**Finding the biaxial strain in its plane at which CuTe (single layer) reaches a wanted maximum zone-centre phonon frequency without LO shift**

Using UPET 0.3.1 with PET-OMat-S, we search for the biaxial strain in its plane at which the maximum zone-centre phonon frequency without LO shift of CuTe (single layer) equals 173.77 cm⁻¹, allowing 1.00 cm⁻¹. Runs can be performed at 0, +1.5, +3 and +4.5 %, but not at any intermediate setting.

The first calculation, at +3 %, yields 180.28 cm⁻¹.

The value is above the target. A second run at +4.5 % is needed to find the direction, and gives 174.39 cm⁻¹.

That result meets the target of 173.77 cm⁻¹ within the tolerance, and we stop after two runs.